Finding a target Young's modulus among crystals of space group Pm-3m that contain nitrogen

Among 12 crystals of space group Pm-3m that contain nitrogen, the search looks for one with a Young's modulus of 406 GPa (within 10 GPa). Each candidate is calculated separately with r2SCAN in VASP. The table below lists the mean nearest-neighbour distance of each candidate, taken from earlier calculations.

| candidate | mean nearest-neighbour distance (Å) |
|---|---|
| TiCr3N4 | 2.10 |
| TiAl3N4 | 2.05 |
| Ti4CN3 | 2.13 |
| Ta4C3N | 2.23 |
| HfTi3N4 | 2.16 |
| Sc3InN4 | 2.28 |
| TiGa3N4 | 2.13 |
| Ti3AlN4 | 2.10 |
| Mg3GaN | 2.30 |
| Zr3TiN4 | 2.26 |
| Zr4CN3 | 2.31 |
| Sc3AlN | 2.39 |

Within crystals of space group Pm-3m that contain nitrogen, previous results show an opposite trend between the two properties: as the mean nearest-neighbour distance increases, the Young's modulus mostly decreases. The next candidate is chosen with this in mind.

1. For the first candidate, Sc3AlN, the calculation gives 220 GPa.
2. Too low, so the next choice is Ta4C3N, whose mean nearest-neighbour distance is smaller (2.23 Å). The result is 540 GPa.
3. Drawing a straight line through the last two points gives a mean nearest-neighbour distance of roughly 2.30 Å for the target, and the nearest remaining candidate, Mg3GaN (2.30 Å), yields 146 GPa.
4. By a linear estimate from the last two results, the target corresponds to a mean nearest-neighbour distance near 2.25 Å. The closest remaining candidate is Zr3TiN4 (2.26 Å), which yields 410 GPa.

The search stops here, since this crystal is the one that was looked for.